Target: a density of 7.00 g/cm³ for VGaTe4 (P2/m), within 0.02 g/cm³. Variable: pressure. Method: PBE+D3(BJ) in the unnamed plane-wave code. Runs are available only at 0, 1, 2 and 3 GPa.

Starting at 0 GPa, the calculation gives 6.83 g/cm³. Pressure raises the density. With the value too low, the next run uses 2 GPa and gives 7.13 g/cm³. From a straight line through the two latest results, the target is expected near 1.1 GPa. At 1 GPa, the nearest setting available, the result is 6.99 g/cm³. This meets the target. Result: 1 GPa, 6.99 g/cm³, after three runs.